This search looked for the share of In replaced by Al that brought the mean nearest-neighbour distance of GaIn2Se2S (Cm) to 2.429 Å, within 0.006 Å, using PET-OMat-S+D3(BJ) calculations in UPET. The settings open to the runs were limited to 0, 25, 50, 75 and 100 %.

The starting point was 100 %, where the value came out as 2.399 Å. The value from the first run, made at the edge of the available settings, was too low. This left settings on one side only. 50 % came next and gave 2.431 Å. Since this lay within the tolerance, the search was complete. Interpolated between the runs, the setting for exactly 2.429 Å was about 53.1 %.